We searched 14 crystals of three elements for a mean nearest-neighbour distance of 2.12 Å (tolerance 0.03 Å), calculating one candidate after another with MACE-MPA-0 in MACE 0.3.16.

For all candidates the mean atomic mass is already available:

| candidate | mean atomic mass (u) |
|---|---|
| ZrTa2C3 (P-3m1) | 82 |
| Ti3W2Si3 (P6_3/mcm) | 74 |
| CoNi2Si6 (Immm) | 38 |
| Zr2HfSe6 (I4/mmm) | 93 |
| MgBe3O4 (Cm) | 14 |
| YCrO3 (R-3c) | 38 |
| CeAuSb2 (P4/nmm) | 145 |
| ZrSnO3 (P4mm) | 52 |
| Ti6GaPb (Pm-3) | 71 |
| ZnCr2Se4 (spinel) | 69 |
| ZrV2N3 (P-3m1) | 39 |
| FeNi2Pt3 (Pmmm) | 126 |
| YPd2Si2 (I4/mmm) | 72 |
| In3Sb2P (Imm2) | 103 |

The choice is guided by earlier results for crystals of three elements: in these, a higher mean atomic mass usually comes with a larger mean nearest-neighbour distance.

First up is YCrO3: its mean nearest-neighbour distance comes out at 2.05 Å. Since the value falls short, we chose ZrV2N3, with a higher mean atomic mass of 39 u, and obtained 2.11 Å. This is the crystal sought, so the search ends here.